Picking one of the crystals that contain indium by its mean nearest-neighbour distance

Using PET-OMAD-S in UPET, the mean nearest-neighbour distance of 12 crystals that contain indium is calculated one at a time until one comes to 2.779 Å, within 0.020 Å.

For every candidate the mean atomic mass is already available, as shown in the following table.

| candidate | structure | mean atomic mass (u) |
|---|---|---|
| Sc3GaIn3N7 | R3m | 46 |
| Ga4InSb2As3 | Cm | 86 |
| Al2Ga3InAs4P2 | P1 | 62 |
| VInCd2As4 | I-4 | 86 |
| ScIn3N4 | Pm-3m | 56 |
| GaIn3Te4 | I422 | 116 |
| Al3Ga2InP6 | Cm | 43 |
| AlGa5In2As6N2 | Cm | 68 |
| ScInSe2 | I4/mcm | 79 |
| GaIn2AsN2 | Imm2 | 67 |
| In3Cu2 | P-3m1 | 94 |
| AlGaIn2N4 | P-42m | 48 |

The choice was guided by earlier results for crystals that contain indium, where those with a higher mean atomic mass mostly had a larger mean nearest-neighbour distance. The first candidate was Al3Ga2InP6, with a mean nearest-neighbour distance of 2.371 Å. Since the result is below the target, I moved to a higher mean atomic mass and took ScInSe2 (79 u), which gave 2.767 Å. That matches the target of 2.779 Å within the tolerance, so this is the crystal I was looking for. It took two runs to find it.